Finding the strain along [100] under uniaxial stress that gives Ba2NbGaO6 (P4/mmm) a chosen volume per atom

The question here is at which strain along [100] under uniaxial stress the volume per atom of Ba2NbGaO6 (P4/mmm) reaches 13.14 Å³, to within 0.01 Å³. We answer it with HSE06 calculations in the unnamed code. Only a fixed set of settings is available for the runs, namely -2.4, -1.6, -0.8 and 0 %.

We begin at −2.4 % and obtain 13.05 Å³. The result so far is too low. Since stretching a crystal usually gives it more volume, the next setting should lie on the side that corrects this, so we ran −1.6 %, which gave 13.09 Å³. Drawing a straight line through the last two results, we expect the target near −0.60 %. We take the closest setting we can, −0.8 %, and get 13.13 Å³. The result at −0.8 %, 13.13 Å³, is within the tolerance, so we stop here.